The problem is to find which of 9 crystals that contain bismuth has an elastic constant C11 of 166.2 GPa, within 8.0 GPa. The elastic constant C11 is calculated with PBE in Quantum ESPRESSO, for one candidate at a time. We begin from the values of volume per atom found in earlier calculations, which are given for each candidate in the table.

```
candidate         structure  volume per atom (Å³)
Sr6BiSbN2             Fm-3m                28.552
Li2NbBiO6               R-3                11.596
NaBiF4                 R-3m                15.765
LaBi              rock salt                36.946
GaBiO3     cubic perovskite                11.857
YPtBi          half-Heusler                25.526
Sc2AlBiO6               R-3                12.649
Ga4BiSb3              P-4m2                30.813
BiF3              ReO3 type                23.767
```

Since earlier results for crystals that contain bismuth show that a larger volume per atom mostly accompanies a lower elastic constant C11, we let the volume per atom guide the choice.

1. For Sc2AlBiO6, the first candidate, the elastic constant C11 is found to be 299.4 GPa.
2. The value lies above the target, which points to a crystal with a larger volume per atom. For YPtBi, with 25.526 Å³, the result is 142.4 GPa.
3. A linear estimate from the last two results places the target near a volume per atom of 23.574 Å³. The closest remaining candidate is BiF3, with 23.767 Å³. It yields 164.6 GPa.

The result matches the target of 166.2 GPa within the tolerance, so this is the crystal we were looking for.